**Searching crystals of space group R-3m for a given volume per atom**

Among 11 crystals of space group R-3m, one with a volume per atom of 23.337 Å³, within 0.500 Å³, is wanted. Calculations with PBEsol in the unnamed plane-wave code treat one candidate at a time. For each candidate, the mean atomic mass is known in advance, as listed below.

\begin{tabular}{lr}
\hline
candidate & mean atomic mass (u) \\
\hline
Hf8C5 & 114 \\
Cs4ZrHfBr12 & 98 \\
Nb4VC5 & 48 \\
CaPd4O8 & 46 \\
Cu4GeTe5 & 96 \\
BaSrMn2F12 & 35 \\
LuNbC2 & 73 \\
Hf2Ni3S2 & 85 \\
ErVC2 & 61 \\
Hf3Sb2 & 156 \\
TiMn2B6 & 25 \\
\hline
\end{tabular}

For crystals of space group R-3m, previous results link the two properties. A higher mean atomic mass usually comes with a larger volume per atom. This guides the choice. We begin with LuNbC2, which gives 12.191 Å³. This is too low, so a crystal with a higher mean atomic mass comes next. It is Hf8C5, with a mean atomic mass of 114 u, and it gives 14.916 Å³. Since the value is too low, the next candidate should have a higher mean atomic mass. For Hf3Sb2 (156 u), the result is 23.260 Å³. The tolerance is satisfied. The search ends with this crystal.